The aim is to find the biaxial strain in the (001) plane at which VWO4 (Cmmm) has an in-plane stress of 9.1 GPa, to within 1.0 GPa. Runs are made with LDA in Quantum ESPRESSO. The calculations are limited to -2, -1, +1 and +2 %, and no other settings are possible.

The first run, at +2 %, gives 11.2 GPa. So far the result is too high. From physics we know that more stretching needs more tensile stress. Following that, the next run is at +1 %, which gives 5.7 GPa. Result: no setting found. Between +1 % and +2 % there is no further setting to try, and the target 9.1 GPa lies between their results without either being within the tolerance. Closest: +2 %, 11.2 GPa. Estimated crossing by a straight line: about +1.6 %.